For Ga2O3 (C2/m), I look for the biaxial strain in the (100) plane that brings the density to 5.500 g/cm³, with a tolerance of 0.009 g/cm³. Each run is a GFN1-xTB calculation in tblite. I can only run the calculation at the following settings: -2, -1, 0, +1 and +2 %.

At 0 % the calculation gives 5.567 g/cm³. My result is too high at this point. Since stretching a crystal usually lowers its density, the next setting should be +2 %. It gives 5.481 g/cm³. With the target caught between 0 % and +2 %, the next run is at +1 %, which gives 5.525 g/cm³. The search ends without a match. +1 % and +2 % are neighbouring settings whose results bracket 5.500 g/cm³, yet both miss the tolerance. I report +2 % as the closest, at 5.481 g/cm³, and a linear interpolation puts the target near +1.6 %.